Which biaxial strain in the (100) plane brings the volume per atom of Zr2TeN (Pmm2) to 17.88 Å³, within 0.06 Å³? Calculations with PET-OMAD-S in UPET can answer this. Calculations can only be run at the following settings: -3, -1.5, 0, +1.5 and +3 %.

At -1.5 %, the calculation gives 17.61 Å³. Because stretching a crystal usually gives it more volume, and the current value is too low, the appropriate next step is 0 %. The run there gives 17.91 Å³.

The target is met at 0 %, where the calculation gives 17.91 Å³. In total, two runs were made. An interpolation between the runs places 17.88 Å³ itself near -0.15 %.